This section follows a search among 9 crystals of space group I4/m that contain oxygen for a density of 5.3 g/cm³, within 0.1 g/cm³, in which the candidates are calculated one at a time with CHGNet 0.3.0 in the chgnet package. For guidance we have the mean atomic mass of each candidate, which is known in advance and given in the following table.

```
candidate,mean atomic mass (u)
Sr2CuWO6,51.9
BaSnO3,60.8
Sr2NiWO6,51.4
MgMoPb2O6,63.1
Sr2TiMoO6,41.5
Sr2ZrTiO6,41.0
Sr2MgWO6,47.9
Lu2ScAlO6,51.8
Sr2TiSnO6,43.8
```

Among crystals of space group I4/m that contain oxygen, a higher mean atomic mass has mostly gone together with a higher density in earlier results. The search makes use of this tendency.

For the first candidate, BaSnO3, the density is found to be 5.6 g/cm³.

Being too high, this points towards a lower mean atomic mass. The candidate Sr2CuWO6, with a mean atomic mass of 51.9 u, gives 6.6 g/cm³.

The result for Sr2CuWO6 has moved away from the target, against the rule of thumb, so the mean atomic mass cannot be all that counts. The search nevertheless goes on. Since the result exceeds the target, we turn to a lower mean atomic mass and take Sr2TiMoO6, with 41.5 u, which gives 5.4 g/cm³.

With this value inside the tolerance, the crystal in question has been found.